### A hunt through films with (110) faces that contain cadmium for a target work function

We are looking for a crystal with a work function of 3.9 eV, within 0.1 eV, among 15 films with (110) faces that contain cadmium. The work function of each candidate is calculated with PBEsol in VASP 6.6.1, one by one.

From previous calculations, the candidates have these values of mean nearest-neighbour distance:

| candidate | crystal structure | film | mean nearest-neighbour distance (Å) |
|---|---|---|---|
| CdO(110) | rock salt | 6.7 Å | 2.251 |
| Li5Cd2(110) | – | 11 Å, Cd at the surface | 2.847 |
| CaLa2ScCd4(110) | – | 11 Å, Sc at the surface | 3.128 |
| CdS(110) | rock salt | 9.5 Å | 2.622 |
| Sc2CdPd2Sb(110) | – | 9 Å, Cd at the surface | 2.660 |
| SrCaCd2(110) | – | 11 Å, Ca at the surface | 3.246 |
| ScAlCdAg(110) | F-43m | 9.4 Å | 2.834 |
| Na2CdBi3(110) | – | 14 Å, Cd at the surface | 3.326 |
| CaLa2YCd4(110) | – | 11 Å, Y at the surface | 3.210 |
| CdPtPb(110) | half-Heusler | 9.2 Å | 2.758 |
| LiCdPt2Pb2(110) | – | 9 Å, Li at the surface | 2.715 |
| SrCd(110) | CsCl type | 14.0 Å | 3.372 |
| BeCdOs4Si2(110) | – | 8 Å, Cd at the surface | 2.473 |
| Li3Cd(110) | Fm-3m | 7.0 Å | 2.754 |
| MnAlCdCu(110) | P4mm | 6.0 Å | 2.564 |

The choice is guided by a pattern seen earlier in films with (110) faces that contain cadmium. Those whose mean nearest-neighbour distance is larger mostly have a smaller work function.

First up is MnAlCdCu(110), and its work function is 4.4 eV. The value lies above the target. A crystal with a larger mean nearest-neighbour distance should help, so ScAlCdAg(110) (2.834 Å) is next, giving 4.2 eV. Drawing a straight line through the last two points suggests a mean nearest-neighbour distance of roughly 3.239 Å. The nearest remaining candidate is SrCaCd2(110) (3.246 Å), which gives 3.0 eV. The linear estimate from the last two results is a mean nearest-neighbour distance of about 2.937 Å. That makes Li5Cd2(110), with 2.847 Å, the nearest remaining match, and it gives 3.9 eV. With this result, the search is over: this is the crystal we wanted, found after four runs.